This search addresses the biaxial strain in the (100) plane at which MgZn3O4 (Cm) attains a mean nearest-neighbour distance of 1.9554 Å (tolerance 0.0010 Å), using LAMMPS 22 Jul 2025 at the rigid-ion Morse level. Calculations were restricted to -4.5, -3, -1.5 and 0 %.

A value of 1.9636 Å results from the initial calculation at 0 %. The current value was too high. Given that stretching a crystal usually moves its atoms apart, a run at −1.5 % was carried out, and 1.9549 Å was found.

The target of 1.9554 Å is thus met within the tolerance, and no further runs were required. If the runs are interpolated, exactly 1.9554 Å is reached at about −1.41 %.